The aim is to find, among 9 crystals of four elements, one with an effective hole mass of 0.491 mₑ, give or take 0.060 mₑ. Candidates are calculated one by one with PBEsol in Quantum ESPRESSO.

The table below shows each candidate's band gap, as found in earlier calculations.

```
candidate,band gap (eV)
Nb2ZnCdS7 (C2),0.628
HfTiGe2O6 (I4mm),1.493
SiGeS3O (P1),2.629
Ti2AlTlS6 (Pmm2),0.800
LiTa2AgO6 (R-3),1.907
Ga3In3AsP5 (P3m1),0.567
BaMo2PbO8 (I-4),3.149
YAl2InN4 (P-42m),1.327
Al2GaSb2P (Imm2),0.411
```

Among crystals of four elements, a larger band gap has mostly gone with a larger effective hole mass in earlier results. That is used here to pick candidates. We start with Ti2AlTlS6. Its effective hole mass comes out at 0.748 mₑ. The result is above the target. Moving to a smaller band gap, we try Al2GaSb2P (0.411 eV), which gives 0.157 mₑ. By a straight line through the two latest points, the target corresponds to a band gap of about 0.631 eV. We pick Nb2ZnCdS7, at 0.628 eV, and get 0.480 mₑ. This is the crystal we were looking for, found after three runs.